# Which biaxial strain in the (0001) plane gives GaN (wurtzite) the density we want

The question here is at which biaxial strain in the (0001) plane the density of GaN (wurtzite) reaches 6.17 g/cm³, within 0.01 g/cm³. We answer it with Tersoff calculations in LAMMPS. Runs can only be done at the following settings: -1.5, -0.75, 0, +0.75 and +1.5 %.

We start at 0 % and get 6.11 g/cm³. Given that stretching a crystal usually lowers its density, and with the last value too low, the search moves on to −1.5 %. That run gives 6.23 g/cm³.

Drawing a straight line through the last two results puts the target near −0.75 %. We run the closest setting, −0.75 %, and get 6.17 g/cm³. With 6.17 g/cm³ at −0.75 %, we are within range of 6.17 g/cm³. The search needed three runs.